Selecting from crystals of space group Fd-3m by mean nearest-neighbour distance

Among 9 crystals of space group Fd-3m, we look for a mean nearest-neighbour distance of 2.7246 Å, allowing a tolerance of 0.0300 Å. The mean nearest-neighbour distance is computed with rev-vdW-DF2 in VASP, one candidate at a time.

The following table gives the mean atomic mass, which is known for all candidates.

| candidate | mean atomic mass (u) |
|---|---|
| As2O3 | 39.6 |
| SnSe2 | 92.2 |
| Bi2O3 | 93.2 |
| MnS2 | 39.7 |
| SnS2 | 60.9 |
| MoO2 | 42.6 |
| P2O3 | 22.0 |
| Sb2O3 | 58.3 |
| CrSe2 | 70.0 |

For crystals of space group Fd-3m, earlier results indicate that the mean nearest-neighbour distance is mostly larger when the mean atomic mass is higher. The search makes use of this.

For MnS2, the first candidate, the mean nearest-neighbour distance comes out as 2.3224 Å. This is too low, so a crystal with a higher mean atomic mass comes next: CrSe2, whose mean atomic mass is 70.0 u. It gives 2.4809 Å. With the result below the target, we continue with SnSe2, whose mean atomic mass is higher at 92.2 u. It gives 2.7384 Å. This crystal is therefore the one that was sought, and the search ends after three runs.